The question is which share of Mo replaced by Fe brings the lattice parameter a of Mo (bcc) to 2.925 Å, within 0.010 Å. Calculations with EAM in LAMMPS answer it. The available settings are 0, 25, 50, 75 and 100 %. No others can be run.

The first run, at 0 %, gives 3.150 Å. The first setting lay at the edge of the range. The resulting value was too high. The search could only continue in one direction. It continued with 50 %. The value there is 3.010 Å. The linear estimate from the last two runs is about 80 %. The closest setting on offer is 75 %. The result is 2.920 Å. This is within the tolerance. The search ends.